Tuning the density of Zr2HfTiSe8 (P2/m) by biaxial strain in the (100) plane

Calculations with r2SCAN+D3(BJ) in VASP are used to find the biaxial strain in the (100) plane at which the density of Zr2HfTiSe8 (P2/m) comes to 5.917 g/cm³, to within 0.009 g/cm³. Calculations are available only at -1, -0.5, 0, +0.5 and +1 %.

Starting at +0.5 %, the calculation gives 5.831 g/cm³. Because stretching a crystal usually lowers its density, a value that is too low points to -0.5 % as the next setting. This run gives 5.922 g/cm³. This lies within the tolerance, and no further runs are required.